This exercise finds the share of Ga replaced by In giving AlGa4Sb5 (Cm) a density of 5.375 g/cm³, within 0.007 g/cm³. All runs are PET-OMAD-S calculations in UPET. Only the settings 0, 37.5, 62.5, 75 and 100 % are available for runs.

Starting at 0 % gives 5.303 g/cm³.

The first result, taken at an end of the range, was too low. This leaves only one direction open. Running with 62.5 % gives 5.399 g/cm³.

A straight line through the last two runs reaches the target at about 47 %. The nearest available setting is 37.5 %, which gives 5.371 g/cm³.

The value is close enough to the target, so the search ends after three runs.